Finding the biaxial strain in the (001) plane that gives PtSn2Se3S3 (Cm) its desired band gap

Calculations with r2SCAN+rVV10, performed in VASP, are used to locate the biaxial strain in the (001) plane at which PtSn2Se3S3 (Cm) has a band gap of 0.914 eV, within 0.010 eV. Calculations are available only at the following settings: 0, +0.8, +1.6 and +2.4 %.

A first calculation at 0 % yields 1.141 eV. Since the first run already used an extreme setting and its result came out too high, there was no choice about the direction of the next step. That step was +0.8 %, with a result of 1.115 eV. Since the value is approaching the target but has not reached it, the following run is at +1.6 %. It returns 1.016 eV. The two latest results, joined by a straight line, suggest about +2.42 %. At +2.4 %, the closest available value, the calculation gives 0.912 eV. That is close enough to the target of 0.914 eV, so the search stops after four runs.